**Searching crystals of space group Pmm2 for a target formation energy**

This entry looks for a formation energy of -0.62 eV/atom, to within 0.06 eV/atom, among 10 crystals of space group Pmm2, calculating one candidate at a time with PBE in Quantum ESPRESSO.

The mean atomic mass of each candidate is already known and is listed below.

```
candidate	mean atomic mass (u)
GaInBiP	106
Ta2NbAlCN3	67
LiTi2AlO6	23
Y2AlGaN4	41
In2B2AsN3	46
TiNbCu2	67
Li2AgAuPd2O4	60
Ag3Pd3Sn2	110
WMoSiC	80
KSn2BiO6	58
```

Among crystals of space group Pmm2, a higher mean atomic mass has mostly gone with a higher formation energy in earlier results, so the choice is made with that in mind. First candidate: Ag3Pd3Sn2, with a formation energy of -0.24 eV/atom. With the value too high, GaInBiP comes next for its lower mean atomic mass of 106 u, and it gives -0.05 eV/atom. This goes the wrong way, with GaInBiP further from the target than the previous candidate. More than mean atomic mass matters here, and the search carries on. With the value too high, WMoSiC comes next for its lower mean atomic mass of 80 u, and it gives 0.02 eV/atom. Against expectation, WMoSiC lands further from the target. Clearly mean atomic mass is not the only factor, and the search continues. With the value too high, Li2AgAuPd2O4 comes next for its lower mean atomic mass of 60 u, and it gives -0.64 eV/atom. Found it. This crystal meets the tolerance after four runs.